Which of 15 films with (11-20) faces that contain antimony has an electron affinity of 3.99 eV, within 0.03 eV? We calculate the electron affinity for one candidate at a time, with HSE06 in VASP 6.6.1. The geometries are those relaxed with PBE, not with the method used for the values. Earlier calculations give the band gap of each candidate. The table lists them.

```
candidate           crystal structure                    film  band gap (eV)
Al4Sb2AsP(11-20)                  R3m                  10.5 Å          1.157
GaInSbAs(11-20)                  P3m1                   4.4 Å          2.199
AlInSbAs(11-20)                   R3m                   8.8 Å          1.547
InAlSb2(11-20)                   P3m1                   9.1 Å          1.590
Al2InSb2As(11-20)                P3m1                   4.4 Å          2.134
GaAlSb2(11-20)                    R3m                   4.4 Å          1.834
Al4SbAsP2(11-20)                  R3m                   4.1 Å          2.627
Al2SbAs(11-20)                    R3m                   8.5 Å          1.537
In2BiSb(11-20)                      –  7 Å, Bi at the surface          0.653
In6BiSb3As2(11-20)                  –  7 Å, As at the surface          0.800
Sn2SbCl(11-20)                   R-3m                   4.5 Å          0.945
Al5B5Sb2As8(11-20)                  –  9 Å, Sb at the surface          1.027
GaIn2Sb2As(11-20)                P3m1                   6.7 Å          0.879
Al2Ga2SbAs3(11-20)                R3m                  10.4 Å          1.312
GaIn2SbP2(11-20)                 P3m1                   4.3 Å          2.221
```

We draw on earlier results for films with (11-20) faces that contain antimony. In these, a larger band gap mostly means a smaller electron affinity. That steers the choice.

Candidate one is InAlSb2(11-20). The calculation gives 3.68 eV.

The value falls short. We choose Sn2SbCl(11-20), whose band gap of 0.945 eV is smaller. The calculation yields 3.74 eV.

This is too low. So we pick a crystal with a smaller band gap: In2BiSb(11-20), with 0.653 eV. It gives 4.01 eV.

This is within the tolerance of the target, and the search stops after three runs.